### Search of crystals of space group Imm2 for a given band gap

Search across 9 crystals of space group Imm2. Target band gap: 2.3 eV ± 0.1 eV. Each candidate is run with PBE in GPAW. Structures were relaxed beforehand with PBEsol.

Known mean atomic mass for each candidate:

<table>
<tr><th>candidate</th><th>mean atomic mass (u)</th></tr>
<tr><td>In3SbAs2</td><td>103</td></tr>
<tr><td>BaTi2PbO6</td><td>54</td></tr>
<tr><td>AlGaIn2O6</td><td>42</td></tr>
<tr><td>AlGa2As3</td><td>65</td></tr>
<tr><td>Zn2HgTe2Se</td><td>111</td></tr>
<tr><td>Tl2MoB2</td><td>105</td></tr>
<tr><td>Hg5TeSe2S2</td><td>135</td></tr>
<tr><td>Si9Ge</td><td>33</td></tr>
<tr><td>Hf2TiSiO8</td><td>47</td></tr>
</table>

Among crystals of space group Imm2, earlier results link a higher mean atomic mass to a smaller band gap in most cases. The search uses this to pick the next candidate.

Run 1, In3SbAs2: 0.0 eV. This lies below the target. A crystal with a lower mean atomic mass is tried next: AlGaIn2O6, at 42 u. The result is 2.2 eV. The result is close enough to 2.3 eV, so this crystal is the one. Search finished.